The aim here is to find which of 12 crystals that contain phosphorus has a minimum direct gap of 0.78 eV within 0.10 eV, calculating the minimum direct gap with TPSS in VASP for one candidate at a time. The calculations start from structures that had already been relaxed with PBE.

Known values of the mean atomic mass for all candidates are collected in the following table.

| candidate | structure | mean atomic mass (u) |
|---|---|---|
| Li2TaPO6 | R3 | 32.2 |
| AlIn4SbP4 | Cm | 73.2 |
| Al4As3P | P3m1 | 45.5 |
| GaInP2 | P3m1 | 61.6 |
| ZnSiP2 | I-42d | 38.9 |
| CsP4F13 | I-4 | 28.0 |
| Al5As4P | R3m | 46.6 |
| Al2GaInP4 | Pm | 45.3 |
| CsBa2PCl2 | P-6m2 | 84.9 |
| PdPBr | P2_12_12_1 | 72.4 |
| Ca3Zn6BiAs3P2 | P31m | 67.2 |
| Al2In3Sb3P2 | Imm2 | 82.6 |

For crystals that contain phosphorus, previous results indicate that the minimum direct gap is mostly smaller when the mean atomic mass is higher, and the search made use of this. The search begins with ZnSiP2, which gives a minimum direct gap of 1.41 eV. Being too high, the result leads to Al5As4P, a candidate with a higher mean atomic mass of 46.6 u. Its calculation gives 2.17 eV. Contrary to the rule of thumb, Al5As4P takes the value further from the target, which shows that the mean atomic mass does not decide everything, and the search continues. Since the result lies above the target, the next candidate has a higher mean atomic mass. It is Ca3Zn6BiAs3P2, at 67.2 u, and it gives 0.42 eV. A linear estimate from the two latest results places the target near a mean atomic mass of 63.0 u, so GaInP2, whose mean atomic mass of 61.6 u is the closest among those remaining, is next. It gives 0.78 eV. This crystal meets the target within the tolerance and ends the search.